Among 14 crystals that contain aluminium, we look for a minimum direct gap of 1.952 eV within 0.100 eV, running r2SCAN calculations in GPAW for one candidate at a time. The candidates and their mean nearest-neighbour distances, known from earlier calculations, appear in the table.

\begin{tabular}{lr}
\hline
candidate & mean nearest-neighbour distance (Å) \\
\hline
InAlN2 (P-4m2) & 1.98 \\
HfAl2PbO6 (P4/mmm) & 1.98 \\
Al2InAsP2 (Cm) & 2.41 \\
ScAlInN3 (Imm2) & 2.13 \\
Al5AsP4 (Cm) & 2.38 \\
Al6AsP5 (C222) & 2.38 \\
Al2GaN3 (P3m1) & 1.90 \\
Al2In2Sb3As (Pmm2) & 2.65 \\
Al3SbP2 (P3m1) & 2.42 \\
AlTlAsP (Pmm2) & 2.47 \\
AlInO3 (R3m) & 1.90 \\
Al2CuAgTe4 (I-4) & 2.63 \\
SrTiAl2O6 (P4/mmm) & 1.96 \\
YAlO3 (R-3c) & 1.96 \\
\hline
\end{tabular}

For crystals that contain aluminium, earlier results show that the minimum direct gap mostly falls as the mean nearest-neighbour distance rises, with a larger mean nearest-neighbour distance giving a smaller minimum direct gap. This steers the search. First we calculate Al3SbP2 and obtain 1.239 eV. The result is too low, so we move to a crystal with a smaller mean nearest-neighbour distance: Al5AsP4, with 2.38 Å. It gives 2.172 eV. The last value lies above the target, so the next candidate needs a larger mean nearest-neighbour distance. We choose Al2InAsP2 (2.41 Å), which gives 2.029 eV. This crystal is the one the search looks for, so it ends here.